# Selecting the biaxial strain in the (001) plane for a given volume per atom in GaInSbP (Pmm2)

Calculations with r2SCAN in VASP are used to find the biaxial strain in the (001) plane at which the volume per atom of GaInSbP (Pmm2) matches 27.588 Å³, with a tolerance of 0.060 Å³. Runs were possible at -1, 0, +1 and +2 % only, and the discussion below is confined to these settings.

At +2 %, the initial calculation yields a value of 27.743 Å³. At +1 %, the calculation gives 27.465 Å³. This setting was selected because the preceding value was too high and because stretching a crystal usually gives it more volume. No available setting reproduces the target of 27.588 Å³ within the tolerance. The target lies between the results for the neighbouring settings +1 % and +2 %, yet neither is sufficiently close. The nearer of the two is +1 %, with 27.465 Å³, and a linear interpolation between the two results reaches the target at approximately +1.4 %.